**A target electron–phonon coupling constant among crystals of space group P2/m**

We're looking through 8 crystals of space group P2/m for an electron–phonon coupling constant of 0.45, with a tolerance of 0.02. The electron–phonon coupling constant of each candidate is calculated with PBEsol in the unnamed plane-wave code as we go. So we start from what earlier calculations give for the Fermi velocity of each candidate:

| candidate | mean Fermi velocity (×10⁵ m/s) |
|---|---|
| WMo3 | 7.3 |
| TaWMo2 | 7.6 |
| TiNbMo2 | 3.9 |
| TiTaMo2 | 4.0 |
| TaNbMo2 | 6.2 |
| NbWMo2 | 7.5 |
| TiMo3 | 4.7 |
| NbMo3 | 7.3 |

Earlier results for crystals of space group P2/m show that those with a higher Fermi velocity mostly have a smaller electron–phonon coupling constant, so we use that to choose.

1. The search opens with WMo3, with an electron–phonon coupling constant of 0.38.
2. This undershoots. The search turns to TaNbMo2, whose Fermi velocity is lower at 6.2 ×10⁵ m/s. The result is 0.31.
3. So TaNbMo2 is a step the wrong way, which tells us there's more to this than the Fermi velocity. To bring the value up, TiMo3 with a lower Fermi velocity (4.7 ×10⁵ m/s) is calculated next: 0.44.

Here we have it: this crystal is the one we wanted.